At which biaxial strain in the (110) plane does HfO2 (P4_2/nmc) have a band gap of 6.081 eV, within 0.010 eV? The calculations below, done with G0W0@PBE in ABINIT 10.8.3, answer this. These values rest on structures relaxed with PBE. The setup allows runs at -3, -2, -1 and 0 % and at no other settings.

Starting at 0 % gives 6.283 eV. With the first run at the limit of the range giving a value that was too high, every remaining setting lies on one side of it. Next in line was -1 %, which gave 6.259 eV. Right direction, too short a step. Going further, to -3 %, gives 6.079 eV. This meets the target of 6.081 eV within the tolerance, and the search stops after three runs. An interpolation between the runs places exactly 6.081 eV at about -2.98 %.